Among 14 crystals of space group I4mm, you look for a maximum zone-centre phonon frequency without LO shift of 658 cm⁻¹, with a tolerance of 20 cm⁻¹. The calculations run one by one in UPET 0.3.1 with PET-OMat-S.

Previous calculations supply the volume per atom of all candidates, listed below.

| candidate | volume per atom (Å³) |
|---|---|
| AlNiPt | 13.2 |
| AlWMo | 15.7 |
| Sc2AlGa2N5 | 10.3 |
| ZrTiNbN3 | 11.1 |
| CoPdRuSi6 | 14.7 |
| Ti2VMo2N5 | 9.7 |
| BaNi2GeSn | 22.2 |
| Y2Sc2AlN5 | 12.5 |
| LaNi2SiSn | 18.6 |
| KNaCoF4 | 15.0 |
| Ti2VSi5Ge | 14.2 |
| SrCeAlO4 | 12.7 |
| FeNiPt | 13.0 |
| LaScAlN3 | 13.4 |

We pick candidates with a simple rule that holds for crystals of space group I4mm: a larger volume per atom usually comes with a lower maximum zone-centre phonon frequency without LO shift.

The first candidate is CoPdRuSi6, and its maximum zone-centre phonon frequency without LO shift comes out as 353 cm⁻¹.

Since the value falls short of the target, Ti2VMo2N5 comes next, with a smaller volume per atom of 9.7 Å³. It gives 650 cm⁻¹.

The value is close enough to 658 cm⁻¹, so this crystal is the answer.